### Density of GaBAs2 (R3m) as a function of biaxial strain in the (0001) plane

Target: a density of 5.394 g/cm³ (within 0.020 g/cm³) for GaBAs2 (R3m). The biaxial strain in the (0001) plane is varied and each setting is calculated with PBEsol in GPAW 26.7.0. The answer is limited to the computed settings, which are -1.5, 0, +1.5 and +3 %.

At 0 %, the starting point, the result is 5.266 g/cm³.

The current result is too low, and stretching a crystal usually lowers its density. The search therefore moves to -1.5 %. This gives 5.396 g/cm³.

This satisfies the tolerance. No more settings are tried.